Which of the films that contain phosphorus meets the electron affinity target

This search goes through 10 films that contain phosphorus, one at a time, until one shows an electron affinity of 2.6 eV within 0.1 eV. Method: PBEsol in VASP. From earlier calculations, band gap for each candidate is as follows.

| candidate | crystal structure | film | band gap (eV) |
|---|---|---|---|
| GaInAsP(010) | Cm | 4.1 Å | 1.618 |
| Ga3InSb2AsP(010) | Cm | 10.5 Å | 0.645 |
| AlGa2In3P6(100) | C2 | 12.0 Å | 1.193 |
| RbPC2N2(100) | – | 9 Å, P at the surface | 2.817 |
| In5P3N2(100) | Imm2 | 5.8 Å | 0.635 |
| In6Sb2AsP3(010) | Cm | 6.5 Å | 0.449 |
| AlGa2P3(100) | C2 | 5.8 Å | 0.372 |
| Al2In2As3P(010) | Cm | 4.1 Å | 1.728 |
| AlIn4As3P2(100) | I-4m2 | 6.3 Å | 0.320 |
| Mg5Si5As8P2(11-20) | – | 10 Å, P at the surface | 0.455 |

Earlier results for films that contain phosphorus show that those with a larger band gap mostly have a smaller electron affinity. This guides the choice.

1. The first candidate is Mg5Si5As8P2(11-20). Its electron affinity comes out as 4.3 eV.
2. That is too high, so the next candidate should have a larger band gap: Al2In2As3P(010), with 1.728 eV, which gives 3.7 eV.
3. Since the value is too high, RbPC2N2(100) is tried next for its larger band gap of 2.817 eV. It gives 2.4 eV.

RbPC2N2(100) gave the closest result, 2.4 eV. By the rule guiding the search and the results so far, the wanted crystal needs its band gap between 1.728 eV and 2.817 eV. No untried candidate is in that window, so the search stops after three runs.